### Matching a set band gap within a group of films that contain zinc

Search over 15 films that contain zinc for a band gap of 0.6 eV within 0.1 eV. Method: PBEsol in GPAW, one candidate per run. Known mean nearest-neighbour distances of the candidates, from earlier calculations:

| candidate | crystal structure | film | mean nearest-neighbour distance (Å) |
|---|---|---|---|
| Zn5Se2S3(110) | – | 10 Å, Se at the surface | 2.3000 |
| TiZn(110) | – | 9 Å, Zn at the surface | 2.6900 |
| Ti2Zn(001) | I4/mmm | 5.4 Å | 2.6881 |
| MgZn2(001) | C2/c | 9.6 Å | 2.7219 |
| ZnCdNCl(11-20) | R3m | 5.2 Å | 2.0594 |
| ZnCo2Ge(110) | Heusler | 4.0 Å | 2.4426 |
| ZnCdSe2(11-20) | P3m1 | 8.3 Å | 2.4495 |
| Zn5Te2S3(110) | – | 10 Å, Te at the surface | 2.3237 |
| BaZn2AsP(101) | – | 8 Å, P at the surface | 2.5730 |
| ZnHgSeS(11-20) | P3m1 | 6.0 Å | 2.3772 |
| ZnCd2SeS2(100) | I-4m2 | 8.1 Å | 2.4070 |
| ZnAl2(001) | Immm | 16.9 Å | 2.7626 |
| BaZnAsF(100) | P4/nmm | 6.3 Å | 2.4960 |
| ZnCu2(001) | Cmcm | 5.5 Å | 2.5166 |
| ZnSnTeC(11-20) | R3m | 5.7 Å | 2.0858 |

Earlier results for films that contain zinc show that those with a larger mean nearest-neighbour distance mostly have a smaller band gap. This guides the choice.

1. The first run, for MgZn2(001), gives 0.0 eV.
2. Too low. Next is ZnCu2(001), whose mean nearest-neighbour distance is smaller (2.5166 Å). Result: 0.0 eV.
3. The result is too low. ZnHgSeS(11-20), with the smaller mean nearest-neighbour distance of 2.3772 Å, follows and gives 1.6 eV.
4. Linear estimate from the last two results: mean nearest-neighbour distance about 2.4643 Å. Closest remaining: ZnCdSe2(11-20) at 2.4495 Å, result 1.8 eV.
5. Against the rule of thumb, ZnCdSe2(11-20) lands further from the target. Mean nearest-neighbour distance alone does not decide, and the search goes on. To come down, the search turns to a larger mean nearest-neighbour distance: BaZnAsF(100) (mean nearest-neighbour distance 2.4960 Å) yields 0.6 eV.

The result meets 0.6 eV within the tolerance, and this crystal is the one looked for.